The question is which of 15 films that contain silicon has an ionisation energy within 0.100 eV of 3.364 eV. PBEsol calculations in GPAW are done for one candidate at a time. Earlier calculations provide the mean nearest-neighbour distance for all candidates, as listed below.

```
candidate       crystal structure                               film  mean nearest-neighbour distance (Å)
SiO2(100)                  rutile                             10.5 Å                                 1.75
SiSnC2(11-20)                 R3m                              6.6 Å                                 1.90
Al2SiO5(001)                 Cmcm                              9.1 Å                                 1.74
Si2GeC(010)                    Cm                              8.5 Å                                 1.99
TiSiN2O(010)                   Cc                             11.6 Å                                 1.70
Si3F(111)                       –    9 Å, H-capped, F at the surface                                 1.99
SiGe2Br(001)                    –  10 Å, H-capped, Br at the surface                                 2.34
NbSi2BiO8(100)              I-4m2                              3.4 Å                                 1.72
Si2Ge2SnC(100)               Imm2                              3.6 Å                                 2.13
LaNbSi2O8(100)              I-4m2                              6.9 Å                                 1.74
ZrSiO4(001)                I4_1/a                              7.8 Å                                 1.74
Si5Ge2C3(100)                  C2                              7.6 Å                                 1.97
Ge2SiN4(010)               P2_1/m                              4.6 Å                                 1.75
NaAlSi(100)                P4/nmm                              8.2 Å                                 2.69
Al4SiO8(001)                 C2/m                             22.1 Å                                 1.78
```

For films that contain silicon, earlier results indicate that the ionisation energy is mostly lower when the mean nearest-neighbour distance is larger. This rule guided the next choice.

The search begins with Ge2SiN4(010), which gives 6.052 eV. The value exceeds the target. Next is SiGe2Br(001), whose mean nearest-neighbour distance is larger, at 2.34 Å. The result is 5.372 eV. Too high a value calls for a larger mean nearest-neighbour distance. The next candidate, NaAlSi(100) with 2.69 Å, gives 3.335 eV. The result matches the target of 3.364 eV, so this is the crystal sought. The search took three runs.